We search for the strain along [010] under uniaxial stress that brings the minimum direct gap of MgGeO3 (Cmcm) to 8.32 eV within 0.01 eV, using r2SCAN50 in VASP. We relax all structures with r2SCAN before these calculations. The available runs cover 0, +0.75, +1.5 and +2.25 % and no settings in between.

At 0 %, the first run yields 8.37 eV.

The search opens at the extreme end of the range, and the result there is too high. That leaves settings on one side only. We run +0.75 % next and obtain 8.32 eV. This is close enough to 8.32 eV to meet the tolerance, so no further runs follow.